At which shear strain between [001] and [110] does the band gap of CdS (zinc blende) equal 0.91 eV, within 0.01 eV? PBEsol calculations in the unnamed code are used to answer this. Runs are available at 0, +2.25, +4.5 and +6.75 % and at no intermediate or further settings.

The first run, at 0 %, gives 1.01 eV. The first run used a setting at one end of the available range, and the result was too high. Only settings on one side are therefore left, and +2.25 % was run next. It gave 0.97 eV. Since the value moved toward the target but did not reach it, the next run is at +6.75 %, further in the same direction. It gives 0.86 eV. A linear estimate from the last two results gives about +4.7 %. The closest setting that can be used is +4.5 %, and it gives 0.92 eV. Since this is close enough to 0.91 eV, the search is complete.